Finding the share of Cl replaced by I that gives BiSCl (Pnma) the wanted mean nearest-neighbour distance

The question here is what share of Cl replaced by I brings the mean nearest-neighbour distance of BiSCl (Pnma) to 2.7789 Å, to within 0.0040 Å. Calculations with PBE+D3(BJ) in CP2K answer it. For this check, the available settings are 0, 25, 50, 75 and 100 %, so the answer has to come from one of those.

First run at 50 %: 2.7878 Å. The value is above the target, but one run says nothing about the slope. A second run at 100 % gives 2.8388 Å. The result got worse, so the next run is on the other side, at 0 %, with 2.7536 Å. Drawing a straight line through the last two results puts the target near 30 %. I ran the nearest setting, 25 %, and got 2.7674 Å. Neither 25 % nor 50 % gets within the tolerance, although the target of 2.7789 Å lies between their results and the two settings are neighbours. Closest result: 2.7878 Å, from 50 %. By linear interpolation the target corresponds to about 39 %.